**Density among crystals of space group P-62m**

Among 11 crystals of space group P-62m, find one with a density of 10.04 g/cm³ to within 0.40 g/cm³. Each candidate needs its own PBEsol calculation in Quantum ESPRESSO 7.5. The mean atomic mass of each candidate is known in advance. Here it is.

\begin{tabular}{lr}
\hline
candidate & mean atomic mass (u) \\
\hline
Zr2P & 71.1 \\
CaAlCd & 59.8 \\
La2Zn6Ge3 & 80.7 \\
Ru2P & 77.7 \\
TiMoGe & 72.1 \\
K5NaSe3 & 50.6 \\
CaLiP & 26.0 \\
Ta2RuN3 & 84.2 \\
TaP & 106.0 \\
TaW2N3 & 98.4 \\
Sc3Al3Ga2Ni & 46.0 \\
\hline
\end{tabular}

We use a rule from earlier results for crystals of space group P-62m. A higher mean atomic mass usually comes with a higher density. This guides the choice. The first candidate is K5NaSe3. Its density comes out at 2.40 g/cm³. That is too low. So we pick a crystal with a higher mean atomic mass: TaW2N3, whose mean atomic mass is 98.4 u. It gives 15.95 g/cm³. Drawing a straight line through the last two results suggests a mean atomic mass of about 77.6 u. Next is Ru2P, which comes nearest with 77.7 u. It returns 9.96 g/cm³. The search ends here. This crystal is the one.